### Choosing the pressure that gives MgZnO2 (P3m1) a wanted minimum direct gap

The question is at which pressure the minimum direct gap of MgZnO2 (P3m1) reaches 3.89 eV, within 0.02 eV. Calculations with G0W0@PBE in VASP 6.6.1 answer it. The crystal structures had been relaxed beforehand with a different method, PBE. Calculations are available only at 0, 5, 10 and 15 GPa.

A first calculation at 5 GPa yields 3.59 eV. The value so far is too low. The direction of change is not yet known. A run at 10 GPa is made to find it. It gives 3.74 eV. Drawing a straight line through the last two results gives about 15.0 GPa for the target. The nearest setting available is 15 GPa. It yields 3.88 eV. The result lies within the tolerance. The search took three runs in total.

Here is the complete list of runs described above. They appear in the order in which they were carried out.

| pressure (GPa) | minimum direct gap (eV) |
|---|---|
| 5 | 3.59 |
| 10 | 3.74 |
| 15 | 3.88 |